The question is at which pressure the minimum direct gap of Na2S (P6_3/mmc) reaches 2.068 eV, within 0.050 eV. I answered it with WC calculations in FLEUR. The atomic positions and cells were relaxed with PBE first, and the calculations here were run on those structures. Keep in mind that runs are only possible at 0, 2, 4 and 8 GPa, so the answer has to be one of those settings.

I started at 0 GPa and got 1.637 eV. Since the first run used an extreme setting and its value was too low, the search can only move one way from there. The next run, with 2 GPa, gave 1.802 eV.

Drawing a straight line through the last two results puts the target at roughly 5.2 GPa. The closest available setting, 4 GPa, gives 1.954 eV. Right direction, not enough distance. Going further to 8 GPa gives 2.226 eV. That's where the search stops, with no setting inside the tolerance. The target, 2.068 eV, lies between what 4 GPa and 8 GPa give, and those two are neighbours. 4 GPa is the closer of the pair at 1.954 eV, and linear interpolation puts the crossing near 5.7 GPa.

For reference, this table lists every run from above in the order they were done.

| pressure (GPa) | minimum direct gap (eV) |
|---|---|
| 0 | 1.637 |
| 2 | 1.802 |
| 4 | 1.954 |
| 8 | 2.226 |